# Finding the biaxial strain in the (010) plane that gives ZrHfO4 (Pc) a chosen band gap

We seek the biaxial strain in the (010) plane at which ZrHfO4 (Pc) has a band gap of 3.767 eV, to within 0.010 eV, and we use PBE in CP2K to find it. A relaxation with PBEsol precedes these calculations and fixes the crystal structures. We can run the calculation only at -1, 0, +1 and +2 %.

A first calculation at 0 % returns 3.983 eV. We are above the target but cannot yet tell which way to move, so we calculate at +2 % as well. This gives 3.768 eV. With this value inside the tolerance, the search stops. It takes two runs in all.